**Finding the strain along [010] under uniaxial stress that gives Cr2AsP (Pmn2_1) the wanted mean nearest-neighbour distance**

The question is at which strain along [010] under uniaxial stress the mean nearest-neighbour distance of Cr2AsP (Pmn2_1) reaches 2.374 Å, within 0.001 Å. I answer it with MACE-MPA-0 calculations in MACE. The settings open to me are 0, +1, +2 and +3 %. Nothing in between can be run.

Starting point: 0 %, with a result of 2.369 Å. Status: the value is too low. From physics, stretching a crystal usually moves its atoms apart. I therefore ran +1 % next, which returned 2.374 Å. This is close enough to the target of 2.374 Å, and the search ends after two runs.